Which biaxial strain in the (001) plane gives Cu2SnS3 (Cc) a mean nearest-neighbour distance of 2.3096 Å, within 0.0020 Å? Runs with PBEsol in GPAW settle it. The search is limited to -2, -1, 0, +1 and +2 %, as runs at other settings are not possible.

First run: 0 %, result 2.2993 Å.

The current value is too low. It is known that stretching a crystal usually moves its atoms apart. This points to +2 %, and the run there gives 2.3185 Å.

The last two results, joined by a straight line, hit the target at about +1.1 %. A run at +1 %, the nearest setting, gives 2.3088 Å.

This meets the target of 2.3096 Å: +1 % gives 2.3088 Å.